The goal is a crystal with an electron affinity of 4.29 eV, within 0.01 eV, from a pool of 8 sheets that contain tellurium. Calculations with vdW-DF-C09, run in SIESTA, check the candidates one by one. Earlier calculations supply one number per candidate, the mean nearest-neighbour distance:

\begin{tabular}{lrr}
\hline
candidate & form & mean nearest-neighbour distance (Å) \\
\hline
MoTe2 & 3 layers & 2.741 \\
Bi2Te3 & 2 layers & 3.112 \\
SnBi2Te4 & single layer & 3.107 \\
SrBi2Te4 & single layer & 3.157 \\
PbBi2Te4 & single layer & 3.134 \\
BiSbTe3 & single layer & 3.059 \\
GeBi2Te4 & 2 layers & 3.045 \\
GeTe & single layer & 2.753 \\
\hline
\end{tabular}

A pattern from earlier results for sheets that contain tellurium helps here: those whose mean nearest-neighbour distance is larger mostly have an electron affinity that is larger. We begin with PbBi2Te4. Its electron affinity comes out as 4.31 eV. That is too high, so the next candidate should have a smaller mean nearest-neighbour distance: Bi2Te3, at 3.112 Å. It gives 4.44 eV. Against the rule of thumb, Bi2Te3 takes us further from the target. The mean nearest-neighbour distance is evidently not the only thing that counts, and the search continues. Since the result is too high, the search turns to GeBi2Te4, whose mean nearest-neighbour distance is smaller at 3.045 Å. Its result is 4.21 eV. A straight-line estimate from the last two runs calls for a mean nearest-neighbour distance of around 3.068 Å. Next comes BiSbTe3, the nearest remaining candidate at 3.059 Å, which gives 4.29 eV. This is the crystal the search was looking for, found after four runs.